## Locating the biaxial strain in its plane at which Hf2GeSnO6 (single layer) attains a target effective electron mass

The question addressed is which biaxial strain in its plane brings the effective electron mass of Hf2GeSnO6 (single layer) to 1.111 mₑ, within 0.008 mₑ. Answers are obtained from PBEsol calculations carried out in CP2K 2026.2. Prior to these calculations, all structures were relaxed with r2SCAN. Within this study, a crystal can be evaluated at 0, +0.5, +1 and +1.5 % only.

A first calculation is made at 0 % and returns 1.191 mₑ. The first run used the extreme setting, and the value it gave is too high. Only settings on one side of the range remain, so +0.5 % is tried next. It gives 1.137 mₑ.

Although the change was in the right direction, the target was not reached. Continuing to +1 % yields 1.096 mₑ. Although 1.111 mₑ lies between the results for +0.5 % and +1 %, which are adjacent among the available settings, neither result falls within the tolerance. Of the two, +1 % comes closest, with 1.096 mₑ. Interpolating linearly gives an estimate of about +0.82 %.